At which biaxial strain in the (0001) plane does the minimum direct gap of Al3GaO6 (R-3) reach 4.7 eV within 0.1 eV? Determined by calculations with PBE+D3(BJ) in SIESTA 5.4.2. Geometries come from a relaxation with PBEsol. Of all settings, only -2, -1, 0, +1 and +2 % can be used for runs.

Starting at 0 %, the result is 4.9 eV.

Too high, direction unknown from one run. Second run at −2 % gives 5.2 eV.

By a straight line through the last two runs, the target lies at about +1.3 %. Run at +1 %, the nearest available: 4.7 eV.

The search is complete after three runs, as this result lies within tolerance.